The task is to find, among 9 crystals that contain antimony, one with a density of 10.0 g/cm³ within 0.2 g/cm³. The density is calculated with PBE in the unnamed code, candidate by candidate. Each candidate's mean atomic mass is known beforehand:

| candidate | structure | mean atomic mass (u) |
|---|---|---|
| KSbSe2 | P2/c | 79.70 |
| SrOs4Sb12 | Im-3 | 135.86 |
| InFeCo4NiSb | R-3m | 73.36 |
| OsSbP | Pmn2_1 | 114.32 |
| Al2GaTlSb4 | P-4m2 | 101.89 |
| GaAlSb2 | C2/m | 85.06 |
| NaScBi2Sb2 | Amm2 | 121.57 |
| In2Au4Pd3Sb3 | P3m1 | 141.84 |
| FeSb2O4 | P4_2/mbc | 51.91 |

Earlier results show that for crystals that contain antimony the mean atomic mass and the density mostly rise together: a higher mean atomic mass, a higher density. The choice follows this rule.

The first candidate is SrOs4Sb12, with a density of 9.1 g/cm³. This is too low, so next is a crystal with a higher mean atomic mass: In2Au4Pd3Sb3, with 141.84 u. It gives 9.9 g/cm³. That matches the target of 10.0 g/cm³, so this crystal is the one sought. The search ends after two runs.